The task: find the biaxial strain in the (001) plane at which PbSe (rock salt) has a band gap of 0.386 eV, within 0.008 eV. We calculate with PBE in Quantum ESPRESSO. Here the calculation accepts only a few settings, namely -1.6, -0.8, 0, +0.8 and +1.6 %.

We start with 0 % and obtain 0.433 eV. The result is above the target. To find the direction, we run at +0.8 % as well, and obtain 0.471 eV. The last two runs, joined by a straight line, put the target at about -0.99 %. We take -0.8 % as the nearest setting and find 0.387 eV. With this value inside the tolerance, the search is complete after three runs.

The table below lists every run described above, in the order in which we made them.

| strain (%) | band gap (eV) |
|---|---|
| 0 | 0.433 |
| 0.8 | 0.471 |
| -0.8 | 0.387 |